Which of 14 crystals that contain phosphorus has a minimum direct gap of 2.308 eV, within 0.100 eV? We calculate the minimum direct gap for one candidate at a time, with GLLB-SC in GPAW. The structures used here come from an earlier relaxation with r2SCAN.

We start from the mean atomic mass, which is known for all candidates:

```
candidate,structure,mean atomic mass (u)
AlInAsP,P3m1,61.92
AlGa2P3,Cm,43.23
Ag3SnP7,P2_1/m,59.92
SrPH,R3m,39.87
GaIn3P4,Cm,67.26
Ca2PF,P-3m1,32.53
SiSnPb2P4,I-4,85.64
AlGa3As2P2,Cm,55.99
B6P,R-3m,13.69
Cd4P6ICl,C2,66.49
Na3AlP2,Ibam,26.32
Mg3P2,Pn-3m,26.97
AlIn3AsP3,P3m1,67.41
CaZn2P2,P-3m1,46.56
```

Earlier results for crystals that contain phosphorus show a pattern. Those with a higher mean atomic mass mostly have a smaller minimum direct gap. We use this to choose the next candidate.

We start with Ag3SnP7. The result is 1.171 eV. Too low. We need a lower mean atomic mass, so we take Ca2PF (32.53 u). It gives 2.291 eV. The result is close enough to 2.308 eV, and the search stops here.